This study seeks the biaxial strain in the (010) plane that brings the mean nearest-neighbour distance of In4Au (Ccce) to 2.8673 Å, within 0.0010 Å, by means of r2SCAN calculations with VASP. In the present work, only the settings -2, -1, 0, +1 and +2 % were accessible to calculation.

The search starts at 0 % and returns 2.8598 Å. The current value is too low. As stretching a crystal usually moves its atoms apart, the appropriate next setting is +1 %, for which the calculation returned 2.8674 Å. The result agrees with the target of 2.8673 Å within the tolerance, which concludes the search. From the interpolated results, exactly 2.8673 Å corresponds to a setting of about +0.99 %.